This search identifies, among 12 point defects in crystals that contain sulfur, a crystal whose change in volume per atom equals 1.948 % within 0.200 %, calculating one candidate at a time (PBEsol, the unnamed code). Each candidate's distance to the site's neighbours, taken from earlier calculations, is listed in the table.

| candidate | crystal structure | defect | mean distance to neighbours (Å) |
|---|---|---|---|
| SnS2 | Fd-3m | Se-doped, cell of 24 atoms | 2.524 |
| KAuS | Cmcm | N-doped, cell of 24 atoms | 1.978 |
| PbSb2S3O3 | Cm | Sn-doped, cell of 27 atoms | 2.091 |
| Y2CdS4 | spinel | Bi-doped, cell of 28 atoms | 2.670 |
| CdS | wurtzite | W-doped, cell of 36 atoms | 2.305 |
| Hg2SeS | P3m1 | Bi-doped, cell of 32 atoms | 2.785 |
| ZnHgS2 | P6_3mc | Br-doped, cell of 32 atoms | 2.792 |
| Cu2SiS3 | Cc | 25% V | 2.233 |
| HgS | zinc blende | N-doped, cell of 32 atoms | 2.176 |
| Ga4CdBi4S | Cm | Hg-doped, cell of 30 atoms | 2.815 |
| MgZn4Se4S | R3m | Li-doped, cell of 30 atoms | 2.480 |
| CdSbS2Br | C2/m | Bi-doped, cell of 30 atoms | 2.831 |

Among point defects in crystals that contain sulfur, a larger distance to the site's neighbours has mostly gone with a larger change in volume per atom in earlier results, and this guides the search.

First, Li-doped MgZn4Se4S is calculated: 0.324 %. Too low. A larger distance to the site's neighbours is needed, so Bi-doped Hg2SeS (distance to the site's neighbours 2.785 Å) is calculated, giving 2.409 %. A straight line through the last two results puts the target at a distance to the site's neighbours of about 2.718 Å. Of the remaining candidates, Bi-doped Y2CdS4 (2.670 Å) comes nearest and gives 1.957 %. This is the crystal sought, found after three runs.